The target is a lattice parameter a of 3.22 Å for WMoSe4 (P-6m2), within 0.01 Å. I varied the share of Se replaced by S and calculated each setting with MACE-MPA-0+D3(BJ) in MACE 0.3.16. I can only run it at 0, 25, 50, 75 and 100 %.

I started at 75 %. That gives 3.19 Å.

The value is below the target. With a single run the direction is unclear, so I tried 50 %. That gives 3.22 Å. That result meets the target within the tolerance. No further runs are needed.